Target: a minimum direct gap of 3.799 eV for YScAlInO6 (R3), within 0.009 eV. Variable: strain along [1-100] under uniaxial stress. Method: PBEsol in Quantum ESPRESSO. Geometry relaxation was done separately, with PBE. Runs are available only at -1.5, 0, +1.5 and +3 %.

Starting at 0 %, the calculation gives 3.772 eV.

The result falls short of the target, but one point does not fix the direction. Second run at +3 %: 3.621 eV.

Moving the other way, to -1.5 %, gives 3.803 eV.

The target was 3.799 eV. This result is within tolerance, and the search stops here.

The table gives every run in chronological order.

```
strain (%)	minimum direct gap (eV)
0	3.772
3	3.621
-1.5	3.803
```